**Screening of crystals that contain zinc for formation energy**

This memo describes a search among 11 crystals that contain zinc for one with a formation energy of -0.459 eV/atom, within 0.050 eV/atom. Candidates are calculated one by one with PBEsol in the unnamed plane-wave code.

The table below lists the volume per atom of each candidate, as known from earlier calculations.

```json
[
  {"candidate": "Zn3HgSeS3 (R3m)", "volume per atom (Å³)": 21.38},
  {"candidate": "Zn2HgS3 (P1)", "volume per atom (Å³)": 19.00},
  {"candidate": "MgZnCd2O4 (P-4m2)", "volume per atom (Å³)": 13.81},
  {"candidate": "Zn3CdTe4 (Pm)", "volume per atom (Å³)": 29.39},
  {"candidate": "Zn4CdSe4S (Imm2)", "volume per atom (Å³)": 22.77},
  {"candidate": "ZnCdTe2 (P3m1)", "volume per atom (Å³)": 30.98},
  {"candidate": "Sc4Zn2CuIr (R-3m)", "volume per atom (Å³)": 17.10},
  {"candidate": "Zn3CuO4 (Cm)", "volume per atom (Å³)": 11.66},
  {"candidate": "ZnHgS2 (P3m1)", "volume per atom (Å³)": 22.12},
  {"candidate": "Li4NbZn3O8 (R-3m)", "volume per atom (Å³)": 9.39},
  {"candidate": "ZnAlNO (Pca2_1)", "volume per atom (Å³)": 11.02}
]
```

Earlier results for crystals that contain zinc show that those with a larger volume per atom mostly have a higher formation energy. This guides the choice of the next candidate. The initial candidate is Li4NbZn3O8, which gives -1.874 eV/atom. Since the result falls short of the target, the next candidate should have a larger volume per atom. This is Zn3CdTe4 (29.39 Å³), which gives -0.381 eV/atom. The result lies above the target, so ZnHgS2 is taken next because of its smaller volume per atom of 22.12 Å³. It gives -0.477 eV/atom. After three runs, ZnHgS2 is found to meet the target, with -0.477 eV/atom.